The biaxial strain in the (010) plane is sought at which the minimum direct gap of HfSnO4 (Cmmm) comes to 4.18 eV, to within 0.02 eV. Runs use HSE06@PBE with GPAW. The geometries were relaxed with PBEsol prior to these calculations. The answer is limited to the computed settings, which are -0.8, 0, +0.8 and +1.6 %.

First run: -0.8 %, giving 4.34 eV. Because the first run, at the end of the range, gave too high a value, all remaining candidates lie on one side. The next is 0 %, with a result of 4.18 eV. The result meets the target of 4.18 eV within the tolerance. The search is complete.